A search over crystals that contain palladium for a target elastic constant C11

Take 13 crystals that contain palladium. We look for an elastic constant C11 of 147 GPa, with a tolerance of 8 GPa. We calculate one crystal after another with SevenNet-l3i5 in SevenNet. Earlier calculations already give the formation energy for each candidate. The table shows them.

```
candidate	structure	formation energy (eV/atom)
Fe7Pd6Pt	P4/mmm	-0.126
LiPd	CsCl type	-0.434
TiFeNi3Pd3	P-4m2	-0.305
Ni3Pd	Cu3Au type	0.023
CoNi6Pd	P4/mmm	0.028
Ni2Pd	CdI2 type	0.060
ScZn2AuPd4	R-3m	-0.606
Co3PdSi4	R3	-0.529
InAuPdSn	P3m1	-0.368
CuPd2Ge	Heusler	-0.348
FePd3	Cu3Au type	-0.132
Ni5Pd	P-6m2	0.051
GdPdRuSi2	I-4m2	-0.885
```

Here is a rule of thumb for crystals that contain palladium. When the formation energy is higher, the elastic constant C11 is mostly higher, too. Earlier results support this, and we use it to choose.

1. First up is InAuPdSn, which gives 93 GPa.
2. That is too low. So we want a crystal whose formation energy is higher. We take FePd3, with a formation energy of -0.132 eV/atom. It gives 255 GPa.
3. A linear estimate from the last two points says the formation energy should be about -0.289 eV/atom. The closest remaining candidate is TiFeNi3Pd3, with -0.305 eV/atom. Its result is 232 GPa.
4. That is too high. So we want a crystal whose formation energy is lower. We take CuPd2Ge, with a formation energy of -0.348 eV/atom. It gives 146 GPa.

This meets 147 GPa within the tolerance. So the search has found its crystal.